The aim here is to find the share of Pb replaced by Ba at which Pb3As2O8 (C2) has a density of 6.1 g/cm³, within 0.1 g/cm³, using PBEsol calculations in VASP 6.6.1. Only the settings 0, 33.3, 66.7 and 100 % are available for runs in this workflow.

The search begins with a run at 0 %. The result is 7.6 g/cm³.

The first run used a setting at the end of the available range, and its result was too high. Only settings on one side therefore remain, and the next to try is 66.7 %, which gives 6.3 g/cm³.

Still short of the target, although the direction was correct. A run further on, at 100 %, returns 5.7 g/cm³.

No setting meets the tolerance. The target of 6.1 g/cm³ lies between the results for the neighbouring settings 66.7 % and 100 %, but neither is close enough. The nearer is 66.7 %, at 6.3 g/cm³. A straight line between the two results reaches the target at about 78 %.